Transverse speed of sound search among crystals that contain tellurium

Which of 10 crystals that contain tellurium has a transverse speed of sound of 1.54 km/s within 0.04 km/s? Candidates calculated in turn with PET-OMAD-S using UPET.

Mean atomic mass is available for every candidate:

```
candidate,structure,mean atomic mass (u)
Mg2Cd2HgTe5,R3m,111.2
Zn6Te2SeS3,P31m,68.6
Pb3TeSe2,P-3m1,151.2
Zn7Te6Se,R-3m,93.0
Cs4SnTe4,P-43m,129.0
CuBTe2,I-42d,82.4
NbAg3Te3S,R3m,103.9
Zn4Te3Se,P3m1,90.4
Cd3Pb9Te6Se4S2,C2/m,139.5
Zn3BeTe4,P-43m,89.4
```

The choice of candidates relies on earlier results for crystals that contain tellurium, in which a higher mean atomic mass has mostly come with a lower transverse speed of sound.

First candidate: CuBTe2. Transverse speed of sound: 2.52 km/s. Above target. The next candidate, Cd3Pb9Te6Se4S2, has a higher mean atomic mass of 139.5 u and returns 1.56 km/s. That meets the target of 1.54 km/s, so this crystal is the one looked for. Stopped after two runs.